The question here is which of 13 films with (110) faces has an electron affinity of 2.479 eV, within 0.100 eV. The electron affinity is calculated with LAK in VASP 6.6.1, one candidate at a time. Before these calculations, all structures had been relaxed with PBEsol. The band gap of each candidate is known from earlier calculations and is listed below.

```
candidate	crystal structure	film	band gap (eV)
LiI(110)	rock salt	4.2 Å	4.265
SiGe(110)	zinc blende	3.9 Å, H-capped	2.713
BAs(110)	zinc blende	10.1 Å	0.822
ScIn2N3(110)	–	11 Å, Sc at the surface	0.956
CdS(110)	–	10 Å, S at the surface	2.254
PbSnS2(110)	P4/mmm	11.8 Å	1.335
Pb2SeS(110)	P4/mmm	12.0 Å	1.547
ScInN2(110)	P4/mmm	9.1 Å	0.639
Pb3SeS2(110)	I4/mmm	6.0 Å	1.994
BP(110)	zinc blende	9.6 Å	0.959
AlIn2N3(110)	–	11 Å, Al at the surface	0.764
MgO(110)	rock salt	13.4 Å	2.565
In2O3(110)	C2/m	6.4 Å	1.846
```

We rely on a trend seen in earlier results for films with (110) faces. Those with a larger band gap mostly have a smaller electron affinity. We start with BAs(110). Its electron affinity is 4.590 eV. The result lies above the target, so the search moves to a larger band gap. SiGe(110), at 2.713 eV, gives 2.528 eV. The search therefore ends with this crystal.